**Finding the biaxial strain in the (100) plane that gives HfTi3O8 (Cmmm) the wanted strain normal to the plane**

To find the biaxial strain in the (100) plane for which the strain normal to the plane of HfTi3O8 (Cmmm) equals 1.30 % within 0.10 %, we run a series of PBEsol calculations in GPAW. The calculations are limited to a fixed set of settings, namely -3, -1.5, +1.5 and +3 %.

A first calculation at -1.5 % yields 0.62 %. It is well established that a crystal that is stretched in a plane usually gets thinner across it. With the current value too low, the sensible next choice is -3 %, and it yields 1.25 %. This run meets the target. At -3 % we obtain 1.25 %, and the search ends after two runs.